## Looking through crystals that contain lithium for the right bulk modulus

We have 12 crystals that contain lithium and want one whose bulk modulus is 30.86 GPa, give or take 4.00 GPa. The bulk modulus is calculated with SevenNet-0 in SevenNet 0.13.0, one candidate at a time.

For each candidate, the formation energy is known from calculations done before. The values are:

```
candidate   structure  formation energy (eV/atom)
NaLiZn3Te4      P-43m                       −0.58
Li4TiNb3        Im-3m                        0.55
LiGaSe2         I-42d                       −0.92
LiTi2InO6          R3                       −2.59
Li2TaNbO6         R-3                       −2.61
LiAg        CsCl type                       −0.22
Li3LaAsP         P3m1                       −1.02
LiInO            C2/m                       −1.13
Li3AsO4        I4/mmm                       −1.72
LiLa3In4         I4mm                       −0.50
Li2SeC2SN2         P1                       −0.37
LiI3O8            P-4                       −0.64
```

We lean on earlier results for crystals that contain lithium, in which a higher formation energy mostly goes together with a lower bulk modulus. Our first calculation, for Li3LaAsP, gives 58.15 GPa. The result is above the target, so the next pick has a higher formation energy. That is Li2SeC2SN2, with −0.37 eV/atom, and it gives 11.25 GPa. Drawing a straight line through the two latest results, the target should sit at a formation energy of roughly −0.64 eV/atom. Among those left, LiI3O8 is nearest at −0.64 eV/atom. Its result is 18.84 GPa. The result is below the target, so the next pick has a lower formation energy. That is LiGaSe2, with −0.92 eV/atom, and it gives 31.82 GPa. That matches the target of 30.86 GPa, so this crystal is our answer and the search is done.